The surface energy of 11 films with (10-10) faces is calculated one candidate at a time, with PBE in the unnamed plane-wave code, until one reaches 1.7 J/m² within 0.1 J/m².

Earlier calculations give the mean nearest-neighbour distance for each candidate, as follows.

```
candidate             crystal structure    film  mean nearest-neighbour distance (Å)
HfAl2(10-10)                   P6_3/mmc  13.6 Å                                2.736
TiS(10-10)                    NiAs type   8.5 Å                                2.398
ScNbInC(10-10)                   P6_3mc  14.1 Å                                2.399
AlGa2In3As3P3(10-10)               P31m  18.5 Å                                2.474
LiMgP(10-10)                      P-62m  11.3 Å                                2.530
LaInPt(10-10)                     P-62m   6.7 Å                                2.892
KBiS2(10-10)                       R-3m  10.8 Å                                2.743
Mn3Ga2InNi6(10-10)                P-3m1   3.6 Å                                2.387
AuSn(10-10)                   NiAs type   3.8 Å                                2.794
Pd(10-10)                           hcp  14.4 Å                                2.729
Al5InN6(10-10)                     P31m   9.6 Å                                1.875
```

Earlier results for films with (10-10) faces show that a larger mean nearest-neighbour distance mostly goes with a lower surface energy. This guides the choice of candidates.

First candidate: AlGa2In3As3P3(10-10). Its surface energy comes out as 0.3 J/m².

The result lies below the target, so Al5InN6(10-10) is tried next, as its mean nearest-neighbour distance is smaller (1.875 Å). It gives 2.1 J/m².

This is too high, so the next candidate has a larger mean nearest-neighbour distance: Mn3Ga2InNi6(10-10), with 2.387 Å. It gives 1.7 J/m².

This meets the target within the tolerance, so the search ends here with this crystal.